Identifying a crystal of specified density of states near the Fermi level among films that contain cobalt

The question addressed is which of 10 films that contain cobalt reaches a density of states near the Fermi level of 0.80 states/eV per atom, within 0.04 states/eV per atom. The density of states near the Fermi level is obtained candidate by candidate from PBE calculations in VASP. The candidates and their mean nearest-neighbour distance, as known from earlier calculations, are given in the table below.

```
candidate      crystal structure                     film  mean nearest-neighbour distance (Å)
FeCo2Ni2(110)             I4/mmm                    5.3 Å                                 2.44
TaCo3(0001)                 R-3m                    4.2 Å                                 2.44
Co2NiIr(100)                   –  10 Å, Co at the surface                                 2.44
CoNiAs2(001)                Pnnm                   12.7 Å                                 2.35
Ti3Co2Mo(110)               Fmm2                    6.4 Å                                 2.42
Fe3Co2Ni(110)             P4/mmm                    6.1 Å                                 2.41
CoNiB2(010)                 Amm2                    7.3 Å                                 1.92
Co2Pd(10-10)            P6_3/mmc                   14.5 Å                                 2.44
CoPd(11-20)                 R-3m                    4.0 Å                                 2.48
MnFeCoPt(110)               P4mm                    4.1 Å                                 2.44
```

The choice of candidates is guided by earlier results for films that contain cobalt, in which a larger mean nearest-neighbour distance mostly accompanies a higher density of states near the Fermi level.

The search begins with CoNiB2(010), which gives 0.61 states/eV per atom.

As the result falls short of the target, the next candidate should have a larger mean nearest-neighbour distance. CoNiAs2(001), at 2.35 Å, is chosen and yields 0.65 states/eV per atom.

This is too low, so a crystal with a larger mean nearest-neighbour distance is taken next. The choice is Fe3Co2Ni(110), with a mean nearest-neighbour distance of 2.41 Å, and it gives 0.77 states/eV per atom.

This result matches the target within the tolerance, so the crystal is the one being looked for. The search required three runs.